**Search over pressure for a target density in BaHfAl2O6 (P4/mmm)**

The aim is to find the pressure for which BaHfAl2O6 (P4/mmm) has a density of 7.66 g/cm³, with a tolerance of 0.03 g/cm³. Each run is a calculation with PBEsol in the unnamed plane-wave code. Keep in mind that runs exist for 0, 5, 10 and 20 GPa only.

A first calculation at 0 GPa yields 7.47 g/cm³. At this point the result is too low. It is known that pressure raises the density. The search therefore continues with 10 GPa, and the value becomes 7.82 g/cm³. A straight line through the last two runs reaches the target at about 5.4 GPa. The nearest setting available is 5 GPa, which gives 7.65 g/cm³. With this result the target of 7.66 g/cm³ is met, and the search ends.